We ask at which share of Se replaced by S the density of Tl3AsSe3 (R3m) reaches 6.775 g/cm³, within 0.030 g/cm³, and answer with r2SCAN calculations in GPAW. Runs are available at 0, 33.3, 66.7 and 100 % and at no other setting.

A first calculation at 33.3 % gives 7.138 g/cm³. Too high so far. Lacking a direction from a single run, we calculate at 0 % and obtain 7.337 g/cm³. A straight line through the last two runs reaches the target at about 94 %. The nearest available setting, 100 %, gives 6.772 g/cm³. That meets the target of 6.775 g/cm³ within the tolerance, and the search stops after three runs.